Which of 14 crystals of two elements attains a minimum direct gap of 8.386 eV, within a tolerance of 0.200 eV? Candidates are calculated in turn, at the G0W0@PBEsol level in VASP. The calculations start from structures that had been relaxed with PBE+D3(BJ).

For each candidate, the mean atomic mass is available beforehand, as shown below.

| candidate | mean atomic mass (u) |
|---|---|
| MgTe (rock salt) | 76 |
| CuBr (P4/nmm) | 72 |
| GaSe (P-6m2) | 74 |
| HfS2 (CdI2 type) | 81 |
| MgBr2 (R-3m) | 61 |
| AsF5 (I4/m) | 28 |
| ZrO2 (CdI2 type) | 41 |
| BiF5 (I4/m) | 51 |
| SnS2 (CdI2 type) | 61 |
| GaS (R3m) | 51 |
| SiS2 (Ibam) | 31 |
| AuBr (P4_2/ncm) | 138 |
| MoSe2 (P6_3/mmc) | 85 |
| Bi2S3 (R-3m) | 103 |

Earlier results for crystals of two elements show that those with a higher mean atomic mass mostly have a smaller minimum direct gap, and this guides the choice of candidate.

First in line is GaSe, with a calculated minimum direct gap of 1.590 eV. As the result falls short of the target, the next candidate should have a lower mean atomic mass. AsF5, with 28 u, yields 8.266 eV. The target of 8.386 eV is matched to within the tolerance, and the search among the crystals stops here.